Using r2SCAN+rVV10 in VASP 6.6.1, we calculate the mean nearest-neighbour distance of 14 crystals of two elements one by one until a value of 3.3379 Å, within 0.0500 Å, is found.

The mean atomic mass of each candidate is already known and is listed in the table below.

| candidate | structure | mean atomic mass (u) |
|---|---|---|
| NiO2 | CdI2 type | 30.2 |
| CrSb2 | Pnn2 | 98.5 |
| AlSb | zinc blende | 74.4 |
| TlI | Cmcm | 165.6 |
| SiC | P6_3/mmc | 20.0 |
| InSb | wurtzite | 118.3 |
| SiGe7 | Cm | 67.1 |
| ZrN | rock salt | 52.6 |
| TiZn3 | Cu3Au type | 61.0 |
| BN | WC type | 12.4 |
| KCl | rock salt | 37.3 |
| PbO | Pbcm | 111.6 |
| CrSe2 | Pa-3 | 70.0 |
| ScS | NiAs type | 38.5 |

For crystals of two elements, earlier results indicate that the mean nearest-neighbour distance is mostly larger where the mean atomic mass is higher. The choice of candidates follows this trend.

Our first calculation is for InSb, and the result is 2.8241 Å. To raise the value, the next candidate is TlI, with a higher mean atomic mass, namely 165.6 u. Its result is 3.3256 Å. This is close enough to the target of 3.3379 Å, so this is the crystal we set out to find.